Calculations with PBEsol in the unnamed code were used to find the pressure at which the volume per atom of Al2CoNi (P2_1) came to 11.434 Å³, to within 0.030 Å³. Runs were available for 0, 3, 6 and 9 GPa, and only for these.

The search began at 0 GPa, which gave 11.879 Å³. It is known that pressure lowers the volume per atom. With the value too high, 6 GPa was chosen next and gave 11.497 Å³. Since the last step had not gone far enough, the search continued to 9 GPa. The result was 11.329 Å³. Between the neighbouring settings 6 GPa and 9 GPa, the results bracketed the target of 11.434 Å³, yet neither lay within the tolerance. The nearer of the two was 6 GPa, at 11.497 Å³. Interpolating in a straight line gave about 7.1 GPa for the target.